At which pressure does the volume per atom of CdPbSeS (R3m) come to 23.545 Å³, within 0.060 Å³? Runs with PBEsol in VASP were made to find out. Only the settings 0, 1, 2 and 4 GPa were available for the runs.

A first run at 0 GPa gave 23.883 Å³. Because pressure lowers the volume per atom and the value so far was too high, the setting 1 GPa was tried next. It gave 23.547 Å³. This was within the tolerance, and the search ended after two runs.